**Searching crystals of space group P6_3/mmc for a target maximum zone-centre phonon frequency without LO shift**

One candidate at a time, rev-vdW-DF2 calculations in CP2K give the maximum zone-centre phonon frequency without LO shift of 13 crystals of space group P6_3/mmc, until one reaches 390.4 cm⁻¹ within 20.0 cm⁻¹.

For each candidate, the volume per atom is already known from previous calculations:

<table>
<tr><th>candidate</th><th>volume per atom (Å³)</th></tr>
<tr><td>TaSn</td><td>27.8</td></tr>
<tr><td>TaC</td><td>13.0</td></tr>
<tr><td>Ge</td><td>24.2</td></tr>
<tr><td>TaSe2</td><td>22.5</td></tr>
<tr><td>AlC</td><td>11.6</td></tr>
<tr><td>TaS2</td><td>19.2</td></tr>
<tr><td>NbS2</td><td>19.6</td></tr>
<tr><td>MoSe2</td><td>20.9</td></tr>
<tr><td>GaC</td><td>12.8</td></tr>
<tr><td>WS2</td><td>18.0</td></tr>
<tr><td>KLiTe</td><td>30.5</td></tr>
<tr><td>Ag</td><td>17.5</td></tr>
<tr><td>WTe2</td><td>26.6</td></tr>
</table>

For crystals of space group P6_3/mmc, previous calculations show a trend: as the volume per atom rises, the maximum zone-centre phonon frequency without LO shift mostly falls. A larger volume per atom therefore suggests a lower maximum zone-centre phonon frequency without LO shift. For TaSn, calculated first, the result is 223.4 cm⁻¹. Too low. The next candidate should have a smaller volume per atom, so we take TaSe2 (22.5 Å³). Its result is 259.3 cm⁻¹. The result is below the target. We turn to WS2, whose volume per atom is smaller at 18.0 Å³, and obtain 431.7 cm⁻¹. Based on a straight line through the last two values, the target lies at a volume per atom of approximately 19.1 Å³. The closest candidate not yet calculated is TaS2, at 19.2 Å³, and its result is 395.7 cm⁻¹. The search stops here, since this crystal meets the requirement. It took four runs.